The minimum direct gap of crystals that contain gallium: finding a suitable crystal

The problem is to find which of 8 crystals that contain gallium has a minimum direct gap of 4.023 eV, within 0.090 eV. The minimum direct gap is calculated with r2SCAN in GPAW, for one candidate at a time. Before these calculations, the structures were relaxed with a different method, PBEsol.

The mean atomic mass of each candidate is already known and is listed below.

```
candidate	mean atomic mass (u)
Al2GaAsP2 (Cm)	43.4
AlGa5P6 (Cm)	46.8
Ga4As3P (Pc)	66.8
LiGaAs2O7 (C2)	30.8
Al2GaP3 (I-4m2)	36.1
YAl2GaN4 (P3m1)	33.6
MgScGaO4 (Imma)	29.0
GaAl3N4 (I-42m)	25.8
```

The choice is guided by a tendency seen in earlier results for crystals that contain gallium: a higher mean atomic mass mostly goes with a smaller minimum direct gap.

For AlGa5P6, the first candidate, the minimum direct gap is found to be 1.887 eV.

Too low a value calls for a lower mean atomic mass. The next candidate is GaAl3N4, at 25.8 u, and it yields 4.026 eV.

The result matches the target of 4.023 eV within the tolerance, so this is the crystal we were looking for.